This search goes through 10 crystals that contain oxygen one at a time, calculating the Debye temperature with PET-OMat-S in UPET, until one reaches 502 K within 8 K. The volume per atom of each candidate is already known from earlier calculations:

| candidate | structure | volume per atom (Å³) |
|---|---|---|
| BaCrO3 | cubic perovskite | 12.6 |
| YVO3 | cubic perovskite | 11.8 |
| HfNiO3 | R-3 | 11.5 |
| LiTaO3 | R3c | 10.8 |
| LaVSO2 | P4/mmm | 15.5 |
| CsMo2BiO8 | P-3m1 | 23.2 |
| SrNbO3 | cubic perovskite | 13.7 |
| TaVO4 | Pnc2 | 11.4 |
| BaCaMo2O8 | I-4 | 15.5 |
| NaTaO3 | cubic perovskite | 12.6 |

The choice is guided by earlier results for crystals that contain oxygen: in these, a larger volume per atom usually comes with a lower Debye temperature.

1. First up is BaCrO3: its Debye temperature comes out at 457 K.
2. That is too low, so next is a crystal with a smaller volume per atom: TaVO4, at 11.4 Å³. It gives 497 K.

This meets the target of 502 K, so it is the crystal in question.